For TiSiC2 (R3m), we search for the strain along [1-100] under uniaxial stress that brings the Young's modulus to 177 GPa, allowing a deviation of 1 GPa. All runs use PBEsol in Quantum ESPRESSO. Only the following settings are available for runs: -1, 0, +1 and +2 %.

We begin at 0 % and obtain 172 GPa. The first value lies below the target. To learn which way to move, we add a run at +1 %, giving 177 GPa. This result is close enough to the target of 177 GPa, and we stop here after two runs.